Among 13 crystals of four elements, I searched for one with a minimum direct gap of 5.386 eV, within 0.200 eV. The calculations used LAK in VASP 6.6.1, one candidate per run. The structures were not relaxed with the method used here. That step was done with PBE. The candidates and their known mean atomic mass:

| candidate | structure | mean atomic mass (u) |
|---|---|---|
| LaScAl2O6 | P3m1 | 33.38 |
| Mg2ZrGeO6 | R3 | 30.85 |
| KLaHf2O6 | Amm2 | 63.10 |
| Sr2TiSnO6 | I4/m | 43.78 |
| Y2AlBiO6 | Fm-3m | 50.98 |
| ZnSn3Te3Se | R3m | 110.41 |
| LuScSi2O7 | C2 | 35.28 |
| Al2GaSbAs2 | Cm | 65.88 |
| Ba3ZrTi2O9 | Cmmm | 49.53 |
| Cs3KAg2Sb2 | Pm | 112.14 |
| Ge6Te3Se2S | C2/m | 84.05 |
| MgMoPb2O6 | I4/m | 63.06 |
| GaInSbAs | P3m1 | 95.31 |

Among crystals of four elements, a higher mean atomic mass mostly goes with a smaller minimum direct gap. That is what earlier results show. It guided my choice here.

I started with ZnSn3Te3Se, which gives 0.873 eV. The value is too low. Next came LuScSi2O7, with a lower mean atomic mass of 35.28 u. That gives 5.368 eV. That matches the target of 5.386 eV. The search ends with this crystal, after two runs.